Target: a mean nearest-neighbour distance of 2.5633 Å for Al2SbAs (Pmm2), to within 0.0040 Å. Variable: share of As replaced by P. Calculations: PBE, SIESTA 5.4.2. Calculations are available only at 0, 33.3, 66.7 and 100 %.

At 66.7 %, the calculation yields 2.5138 Å.

Below target, direction unknown. A second run at 100 % gives 2.4910 Å.

Wrong direction. Reversing to 33.3 % yields 2.5323 Å.

Since the change was in the right sense but too small, 0 % is tried next, giving 2.5620 Å.

The deviation from the target 2.5633 Å is within the tolerance, so the search stops here.